Which of 9 crystals that contain titanium has an elastic constant C11 of 201.16 GPa, within 8.00 GPa? The elastic constant C11 is calculated for one candidate at a time with r2SCAN in the unnamed plane-wave code.

Known formation energies from earlier calculations, one per candidate:

```
candidate         structure  formation energy (eV/atom)
Sr2TiGeO6             Fm-3m                     -2.9824
TiCuAg                 P3m1                      0.1421
Ba2TiPbO6              P4mm                     -2.6568
TiNiWMo               F-43m                     -0.0316
TiGa2Ag               I-4m2                     -0.1470
Ti3W5                   R32                      0.0822
CaTiO3     cubic perovskite                     -3.3847
TiInN2               P4/mmm                     -0.6235
TiAlAg2              P4/mmm                     -0.0324
```

Earlier results for crystals that contain titanium show that those with a higher formation energy mostly have a lower elastic constant C11. This guides the choice. The search starts with TiCuAg, which yields 154.89 GPa. Since the value falls short of the target, we pick TiInN2, with a lower formation energy of -0.6235 eV/atom. Its result is 423.47 GPa. By a linear estimate, the target corresponds to a formation energy of about 0.0102 eV/atom. The next candidate is TiNiWMo, nearest at -0.0316 eV/atom, which gives 305.53 GPa. This is too high, so the next candidate has a higher formation energy: Ti3W5, at 0.0822 eV/atom. It gives 284.58 GPa. No untried candidate has a formation energy between 0.0822 eV/atom and 0.1421 eV/atom, which is where the results and the search rule place the wanted crystal. The search therefore stops here. Of all results, the one for TiCuAg came closest, with 154.89 GPa.